Screening of crystals of space group R3m for a target minimum optical phonon frequency

From 8 crystals of space group R3m, a crystal with a minimum optical phonon frequency of 72.7 cm⁻¹, within 3.0 cm⁻¹, was sought. Each candidate was calculated individually with PET-MAD-S 1.6+D3(BJ) in UPET. For each candidate, the bulk modulus was already available from earlier calculations and is listed here.

| candidate | bulk modulus (GPa) |
|---|---|
| Al2Ga2InAs5 | 65.43 |
| LiGaTeS | 36.48 |
| GaBP2 | 114.56 |
| Ga3In2As4P | 63.16 |
| AlGaSbAs | 60.65 |
| Bi2Sb2Te5Se | 30.67 |
| Cd3Hg2Se2S3 | 55.84 |
| ZnHgSeS | 58.76 |

Earlier results for crystals of space group R3m had shown a tendency for those with a higher bulk modulus to have a higher minimum optical phonon frequency as well, and the search made use of this.

The first candidate was Bi2Sb2Te5Se, for which the minimum optical phonon frequency came out as 16.7 cm⁻¹. The value was below the target. A crystal with a higher bulk modulus, Al2Ga2InAs5 at 65.43 GPa, was calculated next and yielded 39.6 cm⁻¹. As the last result was too low, the search moved to a higher bulk modulus and took GaBP2 (114.56 GPa), giving 132.7 cm⁻¹. No further candidate was calculated. Taken together, the results and the search rule indicated bulk modulus between 65.43 GPa and 114.56 GPa for the wanted crystal, yet no untried candidate had a value there. Of all the results, that of Al2Ga2InAs5 came closest, with 39.6 cm⁻¹.